We now seek, among 10 crystals that contain titanium, a crystal with a maximum zone-centre phonon frequency without LO shift of 283 cm⁻¹, allowing 20 cm⁻¹. The maximum zone-centre phonon frequency without LO shift is obtained with PBEsol in the unnamed code for one candidate after another. The table below lists the mean nearest-neighbour distance of each candidate, as known from earlier calculations.

```
candidate   structure  mean nearest-neighbour distance (Å)
Ti3AlN4          P3m1                                 1.93
HfTi2NbN4      P4/mmm                                 2.14
HfTi3Al2C2       P3m1                                 2.31
TiPd3Si8        Pm-3m                                 2.50
Ti3NbGe2         I4mm                                 2.62
Ti2RuMo       Heusler                                 2.67
ZrTiSi            R3m                                 2.51
LaTiPt2       Heusler                                 2.94
TiCuO2            R3m                                 2.09
TiCu           P4/mmm                                 2.68
```

Earlier results for crystals that contain titanium show that those with a larger mean nearest-neighbour distance mostly have a lower maximum zone-centre phonon frequency without LO shift. This guides the choice of the next candidate.

First we calculate ZrTiSi, which gives 400 cm⁻¹. To bring the value down, we move to a larger mean nearest-neighbour distance and take Ti2RuMo, at 2.67 Å. The calculation gives 275 cm⁻¹. This crystal is therefore the one we were looking for.